For 11 sheets that contain hafnium, the electron affinity is computed one by one with PBE using GPAW, until a value of 4.85 eV within 0.04 eV is found. Structural relaxation was carried out in advance with PBEsol.

Earlier calculations have given the band gap for every candidate. These values are collected below.

```
candidate   band gap (eV)
ZrHfP2I2              1.2
HfPtSe2S2             0.5
ZrHfSn2S8             0.2
HfS3                  1.1
Hf3Se2S4              0.8
ZrHf2TiS8             0.6
ZrHfP2ICl             1.1
Hf6Te5SeS6            0.3
Hf2SnO6               3.4
ZrHfP2Cl2             1.2
HfSe2                 0.5
```

In earlier results for sheets that contain hafnium, the band gap and the electron affinity mostly change in opposite directions: a larger band gap is accompanied by a smaller electron affinity. The choice of candidates follows this trend.

A first calculation is made for ZrHf2TiS8, giving 5.55 eV. Too high a value calls for a larger band gap, and ZrHfP2I2, with 1.2 eV, is calculated next, yielding 4.34 eV. A straight line through the last two results puts the target at a band gap of about 0.9 eV. Of the remaining candidates, Hf3Se2S4 comes nearest (0.8 eV) and gives 5.03 eV. Since the result is too high, a larger band gap is required. The candidate HfS3 (1.1 eV) gives 4.82 eV. This is the crystal that was sought, and the search ends after four runs.